For TaAlO4 (C2/m), the biaxial strain in the (001) plane is varied until the mean nearest-neighbour distance equals 1.8414 Å within 0.0020 Å. All runs use PBEsol in VASP 6.6.1. Calculations are possible at -3.6, -2.4, -1.2 and 0 % and at no other setting.

The search begins at 0 %, which gives 1.8678 Å.

So far the result is too high. It is known that stretching a crystal usually moves its atoms apart. The next setting was therefore -1.2 %, which gave 1.8560 Å.

The last two runs, joined by a straight line, point to about -2.7 %. At -2.4 %, the nearest available, 1.8401 Å is obtained.

This is close enough to the target. The search was completed in three runs.